This section searches 12 crystals of space group P3m1 for one with an effective hole mass of 0.271 mₑ to within 0.050 mₑ, calculating the effective hole mass of each candidate in turn with PBEsol in VASP 6.6.1. Values of the band gap from earlier calculations are given for each candidate in the table below.

```
candidate     band gap (eV)
CaHfS3                 1.08
Al2InAs3               0.79
Cs2Rb2CuIrC4           0.83
Pb6Te2SeS3             0.78
MgCd2HgS4              0.75
SiC5                   1.01
Al2In6AsP7             0.94
SrHfS3                 1.24
HfSiSn2O8              2.85
Si9GePb2C12            1.76
HfTi2SnO8              3.77
CdPbTeS                0.62
```

Among crystals of space group P3m1, a larger band gap mostly goes with a larger effective hole mass, according to earlier results. The choice of the next candidate follows this trend.

1. Run 1: CaHfS3, effective hole mass 0.570 mₑ.
2. Too high. Moving to a smaller band gap, MgCd2HgS4 (0.75 eV) is calculated next and gives 0.283 mₑ.

This meets the target within the tolerance, and the search among the crystals ends here.